**Which pressure gives the target lattice parameter b in ZnSnO3 (C2/m)**

Runs in VASP with PBE are used to find the pressure at which the lattice parameter b of ZnSnO3 (C2/m) comes to 3.2776 Å, to within 0.0020 Å. Runs are possible only at 0, 1.5, 3 and 6 GPa.

The first run, at 6 GPa, gives 3.2444 Å. The value so far is too low. Since pressure usually shortens the lattice parameters, the next setting is 3 GPa, on the side this points to. It gives 3.2594 Å. Drawing a straight line through the last two results puts the target near -0.6 GPa. At 0 GPa, the nearest available, the value is 3.2764 Å. That meets the target of 3.2776 Å within the tolerance, so no further runs are needed.